The question is which of 11 single layers comes within 0.06 eV of an ionisation energy of 5.72 eV. Calculations with LDA in PySCF check one candidate at a time. The geometries are those relaxed beforehand with PBE+D3(BJ). Earlier calculations supply the band gaps listed here for all candidates.

| candidate | band gap (eV) |
|---|---|
| InS | 1.7 |
| ZrS2 | 1.0 |
| BiSbTe2Se | 0.7 |
| Bi2Sb2Te5Se | 0.7 |
| BiI3 | 2.4 |
| Cu2WSe2S2 | 1.6 |
| PtSnSe4 | 0.8 |
| CdCl2 | 3.7 |
| Bi2Te2Se | 0.9 |
| SnO | 2.9 |
| BiSbTeSe2 | 0.8 |

Earlier results for single layers show a trend: the band gaps and ionisation energies mostly rise together. This trend steers the choice of the next candidate.

1. We start with BiSbTe2Se. Its ionisation energy comes out as 5.37 eV.
2. Since the value is too low, we choose ZrS2, whose band gap is larger at 1.0 eV. Its result is 6.75 eV.
3. The value is too high. Next comes BiSbTeSe2, with a smaller band gap of 0.8 eV, and it gives 5.70 eV.

This is the crystal sought. The search takes three runs in all.